The aim is a band gap of 4.6 eV (within 0.2 eV) among 15 crystals that contain carbon. r2SCAN+D3(BJ) calculations in the unnamed plane-wave code treat one candidate at a time. The table below lists the mean nearest-neighbour distance of each candidate, known from earlier calculations.

```
candidate      structure  mean nearest-neighbour distance (Å)
Sc2CN             P4/mmm                                2.281
HfNbCN               R3m                                2.235
TaNbC2            P4/mmm                                2.222
Te2H3C4NO            P-1                                1.365
C4S3N5               P-1                                1.427
H25C23NO4            P-1                                1.147
Si4GeC5              R3m                                1.888
Te2H16C11            P-1                                1.202
H4CSN2            P2_1/c                                1.142
PH13C16O2            P-1                                1.186
PdH12C12N2Cl4        P-1                                1.296
CuH12C4I2N20        P4nc                                1.246
SnH9C3I           P2_1/m                                1.284
SnH9C3Cl          P2_1/m                                1.259
SiH9C3Cl          P2_1/m                                1.218
```

The choice of candidates relies on a trend from earlier results for crystals that contain carbon: a larger mean nearest-neighbour distance mostly goes with a smaller band gap.

The first candidate, HfNbCN, gives a band gap of 0.0 eV. Next is Te2H3C4NO, whose mean nearest-neighbour distance of 1.365 Å is smaller. Its result is 0.0 eV. A smaller mean nearest-neighbour distance is needed, and H4CSN2 (1.142 Å) is calculated next, returning 4.7 eV. The result matches the target of 4.6 eV, so this crystal is the one sought.